## The bulk modulus across crystals of space group P-6m2 and the search for a chosen value

Which of 12 crystals of space group P-6m2 reaches a bulk modulus of 246 GPa, within 9 GPa? To answer this, the bulk modulus is calculated with MACE-MPA-0 in MACE, one candidate after another. The table below gives the mean nearest-neighbour distance of the candidates, taken from earlier calculations.

| candidate | mean nearest-neighbour distance (Å) |
|---|---|
| Sc3AlN4 | 2.10 |
| Zr5Hf3N8 | 2.28 |
| GaInBi2Se6 | 2.71 |
| Au2PtIr | 2.80 |
| Hf6AlSiC4 | 2.37 |
| WMo2N3 | 2.17 |
| Ti4ZnPbC2 | 2.33 |
| Lu2Se2S | 2.73 |
| Nb2VCN2 | 2.17 |
| YMn6GeSn5 | 2.74 |
| Ti4AlInP2 | 2.51 |
| ScCo6AsP3 | 2.28 |

Earlier results for crystals of space group P-6m2 show that those with a larger mean nearest-neighbour distance mostly have a lower bulk modulus, and this trend guides the choice of candidates. The search opens with YMn6GeSn5, for which the bulk modulus comes to 70 GPa. This falls short of the target, and the search therefore turns to a crystal with a smaller mean nearest-neighbour distance, namely Ti4ZnPbC2 (2.33 Å). Its result is 142 GPa. The result is too low, so a candidate with a smaller mean nearest-neighbour distance is needed, and WMo2N3, at 2.17 Å, gives 438 GPa. The result is too high, so a candidate with a larger mean nearest-neighbour distance is needed, and Zr5Hf3N8, at 2.28 Å, gives 244 GPa. This crystal is therefore the one that was sought, and the search ends here.